Among 9 crystals that contain palladium, we search for one with a mean nearest-neighbour distance of 2.46 Å within 0.01 Å, calculating each candidate separately with TPSS in VASP.

The candidates and their known mean atomic masses are listed in the table.

```
candidate           mean atomic mass (u)
Cu2AgAuPd2Sn2 (Pm)                110.27
NiPdP (P-62m)                      65.36
PdPtSiGe (P2_1/m)                 100.55
NiPdSiGe (Pmn2_1)                  66.46
CoNi4PdPt2 (Pmmm)                  98.79
Ti2PdPtSi4 (Pm)                    63.70
Sr2PdSe3 (Immm)                    86.43
PdSn (Pnma)                       112.56
MnGaPd2 (Heusler)                  84.38
```

The next candidate was chosen using a trend from earlier results for crystals that contain palladium: a higher mean atomic mass mostly goes with a larger mean nearest-neighbour distance. The first candidate is CoNi4PdPt2, and its mean nearest-neighbour distance comes out as 2.54 Å. This is too high, so a crystal with a lower mean atomic mass is next: Sr2PdSe3, whose mean atomic mass is 86.43 u. It gives 2.70 Å. Contrary to the rule of thumb, the result for Sr2PdSe3 is further from the target. This means the mean atomic mass is not all that counts, and another candidate is needed. Since the value is too high, the next candidate is Ti2PdPtSi4, with a lower mean atomic mass of 63.70 u. Its result is 2.47 Å. This is within the tolerance, and the search ended after three runs with this crystal.